Selection among crystals of three elements by density

Which of 10 crystals of three elements has a density of 2.579 g/cm³ within 0.200 g/cm³? Candidates are calculated one at a time with PBE in VASP.

For guidance, the already known mean atomic mass of the candidates is tabulated below.

```
candidate         structure  mean atomic mass (u)
LiAl2B2                P3m1                 16.50
HfSi2B4               P-62m                 39.70
LiTlF3     cubic perovskite                 53.66
BaAuS                  Cmcm                122.12
Ca2Ge2N                P3m1                 47.88
Sc2Al3As3             P-3m1                 49.45
Al3GaSb4              P-43m                 79.71
ZnIn2Te4                I-4                115.06
LiMg6Mo                R-3m                 31.09
Al2BN3               P4/mmm                 17.80
```

Within crystals of three elements, earlier results link a higher mean atomic mass to a higher density in most cases. The selection relies on this.

1. HfSi2B4 is calculated first. Its density is 5.573 g/cm³.
2. The last value is too high. Moving to a lower mean atomic mass, the next candidate is LiAl2B2, with 16.50 u. It gives 2.276 g/cm³.
3. Joining the last two results by a straight line gives a mean atomic mass of roughly 18.63 u for the target. The closest candidate left is Al2BN3, with 17.80 u. It gives 2.555 g/cm³.

This crystal satisfies the requirement, so no further candidates are checked. Total: three runs.